# Matching the uniaxial stress of Al3GaIn2N6 (Cm) to a target value through the strain along [010] under uniaxial stress

The strain along [010] under uniaxial stress at which the uniaxial stress of Al3GaIn2N6 (Cm) reaches −4.0 GPa, within 0.4 GPa, is sought by calculations with PBEsol in VASP. Calculations are available for -1.6, -0.8, +0.8 and +1.6 % only.

The first calculation, at +0.8 %, results in 1.9 GPa. It is known that more stretching needs more tensile stress. As the current value is too high, −1.6 % is run next and gives −4.0 GPa. The target is thus met within the tolerance after two runs.